The target is a density of 5.106 g/cm³ for InAgBr2 (P-3m1), within 0.008 g/cm³. The setting to vary is the biaxial strain in the (0001) plane. Each run uses MACE-MPA-0 in MACE 0.3.16. Only the following settings can be computed: 0, +1.5, +3 and +4.5 %.

A run at +3 % comes first. It returns 5.051 g/cm³. The value so far is too low. We know that stretching a crystal usually lowers its density. The next setting is therefore +1.5 %. It gives 5.103 g/cm³. This is within the tolerance. The search ends.